### Screening crystals that contain chlorine by maximum zone-centre phonon frequency without LO shift

The search covers 9 crystals that contain chlorine. Target: a maximum zone-centre phonon frequency without LO shift of 685.7 cm⁻¹, within 20.0 cm⁻¹. Each candidate is calculated in turn, with PBE in VASP.

Known values of the mean nearest-neighbour distance, from earlier calculations, are as follows:

```json
[
  {"candidate": "RbCl (P6_3/mmc)", "mean nearest-neighbour distance (Å)": 3.269},
  {"candidate": "CsKICl (R3m)", "mean nearest-neighbour distance (Å)": 3.447},
  {"candidate": "CsRbCl2 (P4/mmm)", "mean nearest-neighbour distance (Å)": 3.532},
  {"candidate": "LiPdClO6 (P312)", "mean nearest-neighbour distance (Å)": 1.804},
  {"candidate": "Bi4PClO4 (C2/m)", "mean nearest-neighbour distance (Å)": 2.405},
  {"candidate": "Rb2BrCl (P4/mmm)", "mean nearest-neighbour distance (Å)": 3.531},
  {"candidate": "BaHCl (P4/nmm)", "mean nearest-neighbour distance (Å)": 2.864},
  {"candidate": "SrClF (P4/nmm)", "mean nearest-neighbour distance (Å)": 2.722},
  {"candidate": "Rb2TiCl6 (Fm-3m)", "mean nearest-neighbour distance (Å)": 2.642}
]
```

The choice is guided by earlier results for crystals that contain chlorine. There, a larger mean nearest-neighbour distance usually means a lower maximum zone-centre phonon frequency without LO shift.

Rb2TiCl6 is calculated first. It gives 316.0 cm⁻¹.

The result falls short of the target. So the search moves to a smaller mean nearest-neighbour distance, picking LiPdClO6 (1.804 Å). The result is 688.3 cm⁻¹.

The result matches 685.7 cm⁻¹. This crystal is the answer.